The goal is the strain along [100] under uniaxial stress at which TiTaWMo (Pmmn) has a uniaxial stress of 2.771 GPa, to within 0.600 GPa. Each run uses r2SCAN in VASP 6.6.1. Only -3, -1.5, +1.5 and +3 % are open to calculation.

The first setting tried is +3 %. It yields 5.838 GPa.
Current value: too high. Because more stretching needs more tensile stress, we move to −1.5 %. Result: −3.226 GPa.
A straight line through the last two results points to +1.5 %. The nearest setting we can use is +1.5 %. It gives 2.884 GPa.
That is within the tolerance, so no further run is needed. Total: three runs.